## Number of layers as a control on the minimum direct gap of BN (Fmm2)

At which number of layers would the minimum direct gap of BN (Fmm2) come to 3.800 eV, within 0.008 eV? We answered this with non-SCC DFTB+LJ runs in DFTB+ 25.1. The geometries used here came from an earlier relaxation with rev-vdW-DF2. The search was limited to the settings for which runs were possible, namely 1, 2, 3 and 5 layers.

Starting at 2 layers, we obtained 3.843 eV. The value was above the target, and the direction was not yet known, so we tried 5 layers next. This gave 3.772 eV.

The results at 2 layers and 5 layers bracketed the target. A run at 3 layers, between the two, gave 3.802 eV. The value was within the tolerance, which ended the search.

The table below lists all runs described above, in the order in which they were made.

| layers | minimum direct gap (eV) |
|---|---|
| 2 | 3.843 |
| 5 | 3.772 |
| 3 | 3.802 |